### Search for the share of Te replaced by S that yields a specified transverse speed of sound in KLiTe (P4/nmm)

The aim is to identify the share of Te replaced by S for which the transverse speed of sound of KLiTe (P4/nmm) equals 1.95 km/s to within 0.05 km/s. This is addressed by calculations with VASP 6.6.1 at the PBEsol level. Only the settings 0, 25, 50, 75 and 100 % could be sampled in the runs.

The first calculation, at 50 %, gives 2.24 km/s. This value is too high. Since a single run does not show in which direction the setting must be changed, a second calculation is performed at 100 %, which gives 3.05 km/s. The straight line through the two latest values crosses the target at roughly 32 %. Accordingly, 25 % is chosen as the nearest available setting, and 2.08 km/s is obtained. Since the last step was in the right direction but insufficient, the setting is moved on to 0 %, giving 1.96 km/s. This result meets the target within the tolerance. The search was accordingly concluded, four runs having been made in all.

The runs are summarized below in chronological order.

```
share replaced (%)  transverse speed of sound (km/s)
50                                              2.24
100                                             3.05
25                                              2.08
0                                               1.96
```